## Crystals of three elements: looking for a suitable effective hole mass

The question was which of 17 crystals of three elements has an effective hole mass of 1.746 mₑ, to within 0.200 mₑ. I calculated the effective hole mass for one candidate at a time with PBE in SIESTA 5.4.2. The structures had already been relaxed with LDA before any of these calculations.

The candidates' band gaps, from calculations done earlier, are set out in this table:

<table>
<tr><th>candidate</th><th>band gap (eV)</th></tr>
<tr><td>MgZnO2 (P3m1)</td><td>1.82</td></tr>
<tr><td>Ca3W2O9 (R-3c)</td><td>3.29</td></tr>
<tr><td>GaAlSb2 (Cm)</td><td>0.63</td></tr>
<tr><td>TiGe3C4 (P3m1)</td><td>1.05</td></tr>
<tr><td>WAs2O7 (P2_1/c)</td><td>2.66</td></tr>
<tr><td>ZnPbS2 (R3m)</td><td>0.58</td></tr>
<tr><td>ZrSi5N8 (Pm)</td><td>2.64</td></tr>
<tr><td>K3NaS2 (Fd-3m)</td><td>1.95</td></tr>
<tr><td>Ta3NbO10 (Pm)</td><td>2.80</td></tr>
<tr><td>NaAu3S2 (Fd-3m)</td><td>0.40</td></tr>
<tr><td>MgPbS2 (R3m)</td><td>1.19</td></tr>
<tr><td>Mg7ZnO8 (Cmmm)</td><td>3.84</td></tr>
<tr><td>ZnCd6S7 (I-4m2)</td><td>1.51</td></tr>
<tr><td>Si5PbN8 (Pm)</td><td>1.84</td></tr>
<tr><td>Ga5As4P (I-4)</td><td>1.16</td></tr>
<tr><td>Si4SnC5 (R3m)</td><td>0.33</td></tr>
<tr><td>HfSi5N8 (Pm)</td><td>2.96</td></tr>
</table>

I chose candidates with one trend in mind: in earlier results for crystals of three elements, those with a larger band gap tend to have a larger effective hole mass.

1. The first candidate was MgPbS2, with an effective hole mass of 0.687 mₑ.
2. That is too low, so the next candidate had a larger band gap: K3NaS2, at 1.95 eV. It gave 2.777 mₑ.
3. A linear estimate based on the last two runs points to a band gap of about 1.58 eV, so I took ZnCd6S7, whose band gap of 1.51 eV is the nearest remaining. It gave 0.336 mₑ.
4. Going by a straight line through the last two results, the target should lie at a band gap near 1.76 eV. I chose MgZnO2 (1.82 eV), the closest of those not yet tried, and got 1.049 mₑ.
5. Fitting a straight line to the last two results gives a band gap of 2.12 eV or so for the target. Among the rest, Si5PbN8 is closest at 1.84 eV, and its value came to 1.905 mₑ.

With 1.905 mₑ, Si5PbN8 is within range of 1.746 mₑ, which ended the search after five runs.